Target: a band gap of 2.41 eV within 0.03 eV for Ge2SiN4 (I-42d). Variable: biaxial strain in the (001) plane. Calculations: PBE, VASP. Restriction: the setting is limited to -2, -1, 0, +1 and +2 %.

At 0 %, the first run gives 2.17 eV.

The result falls short of the target. To find the direction, a second run is made at +1 %, giving 2.02 eV.

A straight line through the last two runs reaches the target at about -1.6 %. The nearest available setting is -2 %, which gives 2.42 eV.

The result lies within the tolerance around the target 2.41 eV. The search stops after three runs.